Target: a mean nearest-neighbour distance of 2.024 Å for MgCdNF (P3m1), give or take 0.002 Å. The setting to find is the pressure. Calculations are done with PBEsol in VASP 6.6.1. The available settings are 0, 1.5, 3 and 6 GPa. There are no runs at any other setting.

At 0 GPa, the result is 2.046 Å. We know that pressure usually brings the atoms closer together. With the current value too high, that points to 3 GPa, and the run there gives 2.025 Å. That meets the target of 2.024 Å within the tolerance, which ends the search.